Which of 12 crystals that contain calcium has a formation energy of −0.6532 eV/atom within 0.0500 eV/atom? To answer this, the formation energy was calculated candidate by candidate using PET-OMat-S+D3(BJ) in UPET.

The volume per atom of each candidate, taken from earlier calculations, is listed below.

```
candidate	structure	volume per atom (Å³)
Ca2Mg4Se3S3	P2/m	20.2
CaCdBr4	P2/m	30.5
Rb2CaSnIBr5	Pmmm	39.1
CaLiSb	P4/nmm	23.7
CaBr2	Pnnm	32.0
Sr2CaGa3Sn3H3	R3	20.8
CaCdI4	C2/m	37.6
SrCaH4	Pmn2_1	12.8
CaReH9	P6_3/mmc	8.0
Ca3Ag3As2P	P-62c	20.2
Ca2BiI	P3m1	39.0
CsRbCa2I6	P4/mmm	45.4
```

Within crystals that contain calcium, earlier results link a larger volume per atom to a lower formation energy in most cases. The candidates were chosen on this basis. The first candidate is Ca3Ag3As2P, with a formation energy of −0.8127 eV/atom. The result is too low. The next candidate, SrCaH4, has a smaller volume per atom (12.8 Å³) and gives −0.6367 eV/atom. With this result within the tolerance, the search is complete. It required two runs.